# Looking for the share of Cd replaced by Zn that gives Cd4Te2SeS (Amm2) the wanted Poisson's ratio

Task: tune the share of Cd replaced by Zn until Cd4Te2SeS (Amm2) has a Poisson's ratio of 0.339, within 0.001. All runs are SevenNet-l3i5 in SevenNet. The available settings are limited to 0, 25, 50, 75 and 100 %, and the answer must be sought among these.

The first run, at 25 %, gives 0.346.

Above target. A second run at 50 % should show the direction. It gives 0.339. This falls within the tolerance of the target, and the search ends after two runs.